Screening films with (001) faces that contain palladium for a target net spin moment per atom

This search aimed to find, among 12 films with (001) faces that contain palladium, one whose net spin moment per atom came within 0.030 μB of 0.640 μB. Each candidate was calculated in turn with PBEsol using Quantum ESPRESSO.

The density of states near the Fermi level of each candidate was already known from earlier calculations and is listed below.

| candidate | crystal structure | film | DOS within 0.2 eV of the Fermi level (states/eV per atom) |
|---|---|---|---|
| NiPd(001) | C2/m | 4.3 Å | 1.6 |
| NiPd3(001) | C2/c | 4.4 Å | 1.6 |
| Fe2CoPd(001) | Cmcm | 6.1 Å | 1.0 |
| Ni4Pd(001) | C2/m | 10.6 Å | 1.7 |
| Co2Pd(001) | Immm | 7.9 Å | 1.2 |
| Co3CuPd(001) | – | 8 Å, Cu at the surface | 1.1 |
| Co3NiPd(001) | – | 8 Å, Ni at the surface | 1.3 |
| Co2Pd3(001) | – | 10 Å, Co at the surface | 1.3 |
| Co3AgPd(001) | – | 8 Å, Ag at the surface | 1.1 |
| CoPd(001) | C2/m | 13.1 Å | 1.2 |
| Co3Pd2(001) | – | 8 Å, Pd at the surface | 1.2 |
| Ni2Pd(001) | C2/c | 6.3 Å | 1.8 |

Earlier results for films with (001) faces that contain palladium showed that those with a higher density of states near the Fermi level mostly had a smaller net spin moment per atom, and this guided the choice of candidates.

The calculation for Co3AgPd(001), the first candidate, gave 1.163 μB. This was too high, so a crystal with a higher density of states near the Fermi level was tried next: Co3NiPd(001), with a density of states near the Fermi level of 1.3 states/eV per atom. It gave 1.323 μB. Against the rule of thumb, the result for Co3NiPd(001) lay further from the target than before. The density of states near the Fermi level therefore did not account for everything, and the search proceeded. Since the result was too high, the next candidate was chosen with a higher density of states near the Fermi level. This was Ni4Pd(001) (1.7 states/eV per atom), which gave 0.629 μB. It was thus the crystal the search had aimed at, and no further candidates were examined.